Searching crystals of space group R3 for a given band gap

The question now is which of 13 crystals of space group R3 has a band gap of 4.7 eV, to within 0.2 eV. I calculate the band gap with r2SCAN in VASP 6.6.1, one candidate at a time. Each candidate comes with a known mean atomic mass, given in this table.

```
candidate    mean atomic mass (u)
AlGa3S6                        43
Lu3Al4InO12                    47
Al3GaPd4                       72
Li7SbO6                        19
Ag3SI                          97
AlCoBi2O6                      60
Ta3MoO6                        73
TiV2RuO6                       35
Sc2TiBiO6                      44
Co4Se5S3                       61
Ni4Si3Ge                       49
TiRu2BiO6                      55
Al2GaInS6                      43
```

Earlier results for crystals of space group R3 show that those with a higher mean atomic mass mostly have a smaller band gap. I use this to guide my choice.

1. The first candidate is Ni4Si3Ge. It gives 0.0 eV.
2. The result is too low. The next candidate should have a lower mean atomic mass, so I take Li7SbO6, with 19 u, and obtain 4.6 eV.

That is within the tolerance, so this is the crystal I was looking for.